## Searching crystals that contain silicon for a target density

Here I try to find, out of 13 crystals that contain silicon, one whose density is 7.4 g/cm³ within 0.2 g/cm³. Each candidate is calculated separately with optB88-vdW in SIESTA. Each candidate's mean atomic mass is known beforehand and appears below.

| candidate | mean atomic mass (u) |
|---|---|
| Ni2SiGe (Pmn2_1) | 54.5 |
| Ta3Si4Ge2 (C222) | 88.9 |
| TaWSi2Ge2 (P4/mmm) | 94.4 |
| CoSi2 (fluorite) | 38.4 |
| CoIrSi4 (P4/mmm) | 60.6 |
| HfSiO4 (I4_1/amd) | 45.1 |
| Si4Ge2PbC3 (R3m) | 50.1 |
| Mg8Si2GeSn (I4/mmm) | 36.8 |
| Si4GeC3 (Cm) | 27.6 |
| Sc2NbVSi4 (Pm) | 43.3 |
| ZrHfNi4Si4 (Cmmm) | 61.7 |
| Ni3PtSi2Ge2 (Pm) | 71.6 |
| IrSi2 (fluorite) | 82.8 |

In earlier results for crystals that contain silicon, the density mostly rises with the mean atomic mass, so a higher mean atomic mass points to a higher density. I picked candidates on that basis.

My first calculation is for Ni3PtSi2Ge2 and gives 8.4 g/cm³.

The result is too high. I move to a lower mean atomic mass and try CoIrSi4 (60.6 u), which gives 6.9 g/cm³.

A linear estimate gives a mean atomic mass of about 64.3 u. The nearest remaining candidate is ZrHfNi4Si4 with 61.7 u, and its result is 7.4 g/cm³.

The search ends with ZrHfNi4Si4, which gives 7.4 g/cm³, after three runs.